## Finding the pressure that gives HfNiSi2Ge2 (F222) a chosen density

The goal is the pressure at which HfNiSi2Ge2 (F222) has a density of 7.98 g/cm³, to within 0.01 g/cm³. Each run uses PET-OMat-S in UPET. Runs are possible only at 0, 1.5, 3 and 4.5 GPa.

The first setting tried is 0 GPa. It yields 7.78 g/cm³.

Current value: too low. Because pressure raises the density, we move to 3 GPa. Result: 7.98 g/cm³.

This is within the tolerance. The search ends.